Finding the thickness of a film with (110) faces that gives NiPt3S4 (Pmmm) a chosen mean nearest-neighbour distance

We want to find the thickness of a film with (110) faces at which NiPt3S4 (Pmmm) has a mean nearest-neighbour distance of 2.247 Å, with a tolerance of 0.001 Å. To do this, we run PBE calculations in VASP at several settings. Runs were not possible at arbitrary settings. We could use 6, 9, 12 and 14.9 Å and no others.

At 14.9 Å, the starting point, the calculation yields 2.253 Å. With the starting setting at one extreme and its result too high, the remaining options all lay in one direction. Following that direction, 12 Å was run next and gave 2.247 Å. The value is within the tolerance, which completes the search after two runs.